Which of 13 crystals of space group P-3m1 has a mean nearest-neighbour distance of 2.690 Å, within 0.040 Å? We calculated the mean nearest-neighbour distance for one candidate at a time with MACE-MPA-0 in MACE.

Each candidate's mean atomic mass, already known, is given below.

```
candidate	mean atomic mass (u)
Sn2PbS3	90
Ta2NbSiC2	84
Na2AlGaO4	26
CdCu2SiO4	41
Ba2TiNbS6	61
Zr2InS3	66
TiNbC2	41
TaNb2Ru9	106
AuPdSn2	135
TiNbN2	42
CsInI2	125
Nb3SnPb2O9	64
YBiO3	69
```

Going by earlier results for crystals of space group P-3m1, candidates with a higher mean atomic mass should mostly have a larger mean nearest-neighbour distance, so the choice is made on that basis. First up is Na2AlGaO4: its mean nearest-neighbour distance comes out at 2.029 Å. The result is below the target, so we moved to Zr2InS3, whose mean atomic mass is higher at 66 u. It gives 2.706 Å. This is the crystal sought, so the search ends here.